### Target mean nearest-neighbour distance of BP (wurtzite) reached through the pressure

At which pressure does the mean nearest-neighbour distance of BP (wurtzite) come to 1.9396 Å, within 0.0020 Å? This is determined with WC in SIESTA. No settings other than 0, 2.5, 5, 7.5 and 10 GPa were considered in the runs.

Starting at 0 GPa, a value of 1.9679 Å is obtained. It is known that pressure usually brings the atoms closer together. As the current value is too high, 2.5 GPa is run next and gives 1.9583 Å. The target is estimated at about 7.4 GPa by a straight line through the last two points. A run at 7.5 GPa, the nearest available setting, gives 1.9408 Å. The target of 1.9396 Å is met within the tolerance, and the search is stopped.